## Search among crystals that contain zinc for a given maximum zone-centre phonon frequency without LO shift

Of 13 crystals that contain zinc, the one whose maximum zone-centre phonon frequency without LO shift equals 627.60 cm⁻¹ to within 20.00 cm⁻¹ is to be identified. Calculations are done singly, with SevenNet-0 using SevenNet. Earlier calculations provide the bulk modulus for every candidate, as given in the following table.

```
candidate,structure,bulk modulus (GPa)
Zn4CdS5,I-4m2,67
Zn2AlGa3O8,R-3m,169
Zr6ZnPd,Pm-3,98
Mg2Zn3Se2S3,R3m,59
Zn5HgO6,P3m1,121
MgHfZnSe4,C2/m,34
HfZn2SiO6,R3,224
MgZnNF,P-6m2,114
MgZn3Se4,R3m,54
ZrZnO3,R-3,152
Zn7HgTe2S6,P3m1,58
ZnGeAsP,R3m,58
MgZnGa4O8,F-43m,161
```

In earlier work on crystals that contain zinc, crystals with a higher bulk modulus have mostly shown a higher maximum zone-centre phonon frequency without LO shift. The next candidate is chosen with this in mind.

Starting with MgZnNF, the result was 415.27 cm⁻¹. The result falls short of the target. The next candidate is therefore Zn2AlGa3O8, whose bulk modulus is higher at 169 GPa. Its result was 670.55 cm⁻¹. A linear estimate from the last two results placed the target at a bulk modulus of about 160 GPa. The nearest candidate left was MgZnGa4O8 (161 GPa), which gave 658.41 cm⁻¹. The result exceeds the target. The next candidate is therefore ZrZnO3, whose bulk modulus is lower at 152 GPa. Its result was 624.54 cm⁻¹. The result matches the target of 627.60 cm⁻¹, so this is the crystal that was looked for. The search took four runs.